Task: find the pressure that gave Ni3Ge (Cu3Au type) a density of 9.613 g/cm³, to within 0.020 g/cm³. The calculations were done with PET-OMAD-S in UPET. The available settings were 0, 2, 4, 6 and 8 GPa, and no calculations were made between or beyond them.

Starting at 0 GPa, we found 9.445 g/cm³.

Given a value that was too low, and given that pressure raises the density, the search moved to 2 GPa. The calculation returned 9.533 g/cm³.

From the last two runs, a linear estimate put the target at about 3.8 GPa. The nearest setting we could use was 4 GPa. It gave 9.620 g/cm³.

This was within the tolerance of the target, and the search ended after three runs.